### Search for the strain along [111] under uniaxial stress that gives ZnSe (zinc blende) a target density

The search concerns ZnSe (zinc blende): which strain along [111] under uniaxial stress gives a density of 5.323 g/cm³, within 0.005 g/cm³? It is carried out with PBEsol in VASP. The available settings are limited to -2, -1, 0, +1 and +2 %.

First, 0 % is tried, giving 5.350 g/cm³. The value so far is too high. Since stretching a crystal usually lowers its density, +1 % was run next. It gave 5.323 g/cm³. The target is met at +1 %, with 5.323 g/cm³, after two runs.